The question is which of 11 films that contain antimony reaches a surface energy of 0.58 J/m², with a tolerance of 0.01 J/m². Candidates are calculated individually with PET-MAD-S 1.6+D3(BJ) in UPET 0.3.1. Earlier calculations provide the mean nearest-neighbour distance of all candidates. They are collected in the table below.

\begin{tabular}{lrrr}
\hline
candidate & crystal structure & film & mean nearest-neighbour distance (Å) \\
\hline
Li3Zn2SbO6(010) & C2/m & 9.0 Å & 1.9936 \\
Al2InSb3(11-20) & P3m1 & 9.0 Å & 2.6747 \\
Al3GaSb4(11-20) & R3m & 4.4 Å & 2.6128 \\
Al2GaBSb2As2(010) & Cm & 6.0 Å & 2.3072 \\
In3SbAsP(11-20) & P3m1 & 4.4 Å & 2.5844 \\
Ga3In2SbAs4(100) & I-4m2 & 8.4 Å & 2.5147 \\
InSb(110) & zinc blende & 13.8 Å & 2.8059 \\
GaInSbAs(11-20) & R3m & 8.6 Å & 2.5286 \\
Al2Ga3SbAs3N3(10-10) & P31m & 5.1 Å & 2.0682 \\
BiSb(11-20) & R3m & 4.4 Å & 2.9686 \\
InAlSb2(11-20) & R3m & 6.8 Å & 2.6864 \\
\hline
\end{tabular}

The candidates are films that contain antimony. For such films that contain antimony, earlier results link a larger mean nearest-neighbour distance with a lower surface energy in most cases. The choice relies on this link.

The first candidate is Al3GaSb4(11-20), with a surface energy of 0.65 J/m². Since the value is above the target, a crystal with a larger mean nearest-neighbour distance is chosen next. This is InAlSb2(11-20) (2.6864 Å), which gives 0.67 J/m². Contrary to the expected trend, InAlSb2(11-20) moved the value away from the target. The mean nearest-neighbour distance is therefore not the only factor, and the search goes on. To bring the value down, InSb(110) is calculated next, with a larger mean nearest-neighbour distance of 2.8059 Å. It yields 0.58 J/m². At 0.58 J/m², InSb(110) reaches the target. In total, three runs were needed.